# BP (zinc blende): finding the pressure that gives the wanted band gap

I looked for the pressure that gives BP (zinc blende) a band gap of 1.88 eV, allowing 0.01 eV either way. The calculations use G0W0@PBE in ABINIT 10.8.3. Before these calculations I relaxed the structures with PBEsol. The available runs cover 0, 5, 10 and 20 GPa and nothing in between.

I start at 0 GPa and get 1.97 eV.

My first run used a setting at one end of the available range, and the value came out too high. That left only the settings on one side. I ran 10 GPa next, and it gave 1.88 eV. This result meets the target within the tolerance, and two runs were enough.